## Setting the lattice parameter a of Ge3SnO8 (P2) by variation of share of Ge replaced by Hf

Target: lattice parameter a of Ge3SnO8 (P2) equal to 4.57 Å, within 0.02 Å. The share of Ge replaced by Hf needed is found from PBEsol calculations in VASP 6.6.1. The available settings are limited to 0, 33.3, 66.7 and 100 %.

The search begins at 66.7 %, which gives 4.79 Å.
Too high, but one run does not show which way to go. At 100 %, 4.87 Å is obtained.
Wrong direction. A run on the other side, at 33.3 %, gives 4.57 Å.
This falls within the tolerance, so no further settings were tried.